The question is at which pressure the Fermi velocity of ZnAu (CsCl type) reaches 15.088 ×10⁵ m/s, within 0.010 ×10⁵ m/s, and PBE calculations in SIESTA 5.4.2 are used to find it. We can run the calculation at 0, 5, 10 and 20 GPa and at no other setting.

Starting at 0 GPa, the calculation yields 14.931 ×10⁵ m/s. The first run used the setting at the very end of the range, and its result was too low, so the search continued with the settings on the only side left, beginning with 5 GPa. It gave 15.025 ×10⁵ m/s. A linear estimate from the last two results points to roughly 8.4 GPa. Running at 10 GPa, the nearest setting to that, gives 15.087 ×10⁵ m/s. That is within the tolerance of the target, so the search stops here.